# Search over biaxial strain in the (0001) plane for a target density of TiSiC2 (P3m1)

This section finds the biaxial strain in the (0001) plane giving TiSiC2 (P3m1) a density of 3.68 g/cm³, within 0.01 g/cm³, using PBEsol calculations in Quantum ESPRESSO. Calculations are available only at -1.5, 0, +1.5 and +3 %.

The search starts at 0 %, which gives 3.59 g/cm³.

-1.5 % is chosen next. The value so far is too low, and stretching a crystal usually lowers its density. The run with -1.5 % gives 3.67 g/cm³.

That lies within the tolerance, so no further runs are made.